Finding the biaxial strain in the (001) plane that gives Zr2Ti2NbN5 (C2/m) a set density

The task: find the biaxial strain in the (001) plane that gives Zr2Ti2NbN5 (C2/m) a density of 6.876 g/cm³, within 0.020 g/cm³. We calculate with rev-vdW-DF2 in CP2K 2026.2. We can run the calculation only at -3, -2, -1 and 0 %.

We begin with -2 %. This gives 6.921 g/cm³. Our current result is too high. Because stretching a crystal usually lowers its density, we choose 0 % next. That run gives 6.740 g/cm³. The target lies between the results at -2 % and 0 %. So we try -1 %, between the two. It gives 6.830 g/cm³. No setting meets the target of 6.876 g/cm³. The settings -2 % and -1 % are neighbours, and the target lies between their results. Neither result falls within the tolerance. The closest is -2 %, with 6.921 g/cm³. A straight line between the two results reaches 6.876 g/cm³ at about -1.5 %.